Matching a wanted minimum direct gap for Rb2S (antifluorite) by adjusting the pressure

Question: at which pressure does the minimum direct gap of Rb2S (antifluorite) reach 2.24 eV, within 0.03 eV? We answer it with calculations using LDA in PySCF. Before these calculations, the structures had been relaxed with PBEsol. The available settings are 0, 2, 4 and 6 GPa. There are no runs at any other setting.

The first run is at 6 GPa and gives 2.91 eV. Too high at an extreme setting means the search can only move one way. The next run uses 2 GPa and returns 2.57 eV. Closer, but not there yet. Further in the same direction, at 0 GPa, we get 2.24 eV. That is close enough to 2.24 eV, within the tolerance, so the search ends after three runs.